The task is to find, among 15 films with (100) faces, a crystal with an ionisation energy of 5.174 eV. The tolerance is 0.100 eV. The calculations use PBE in Quantum ESPRESSO, one candidate at a time.

For each candidate, earlier calculations provide the band gap. The table collects these values.

| candidate | crystal structure | film | band gap (eV) |
|---|---|---|---|
| TiGeO4(100) | P-42_1m | 4.6 Å | 2.94 |
| GaIn2P3(100) | I-4m2 | 4.1 Å | 1.50 |
| Ga2AsP(100) | Pmn2_1 | 4.0 Å | 1.92 |
| In2SeS(100) | Pmn2_1 | 8.2 Å | 1.31 |
| Al2Ga3SbN6(100) | – | 10 Å, Sb at the surface | 2.24 |
| Zn4CdTe4S(100) | Imm2 | 6.5 Å | 1.75 |
| InB2Sb3(100) | Imm2 | 3.9 Å | 0.97 |
| TiO2(100) | rutile | 4.6 Å | 3.20 |
| ZrTiO4(100) | I-4m2 | 5.9 Å | 2.60 |
| MgSiN2(100) | Pna2_1 | 13.3 Å | 2.22 |
| K2S3(100) | Cmc2_1 | 11.0 Å | 1.36 |
| Ti2O3(100) | Pnma | 3.9 Å | 0.50 |
| SiGe(100) | Pmna | 4.0 Å, H-capped | 2.02 |
| CsClO3(100) | Pmn2_1 | 9.8 Å | 5.12 |
| Ba4In2Te2S5(100) | P4/mbm | 8.5 Å | 2.04 |

Earlier results for films with (100) faces show a pattern. Those with a larger band gap mostly have a higher ionisation energy. This guides our choice among them.

The first crystal tried is SiGe(100). The result is 5.050 eV. The value lies below the target. So the next candidate should have a larger band gap. We take MgSiN2(100), whose band gap is 2.22 eV. The result is 4.793 eV. The result for MgSiN2(100) is further from the target than before. This runs against the rule of thumb. Other factors besides the band gap play a part. The search continues. Since the result is too low, the next candidate has a larger band gap. It is ZrTiO4(100), whose band gap is 2.60 eV. The calculation gives 6.635 eV. A linear estimate suggests a band gap of about 2.30 eV. No remaining candidate is closer to this than Al2Ga3SbN6(100), at 2.24 eV. The calculation gives 5.131 eV. This crystal meets the target within the tolerance. No further candidates are needed.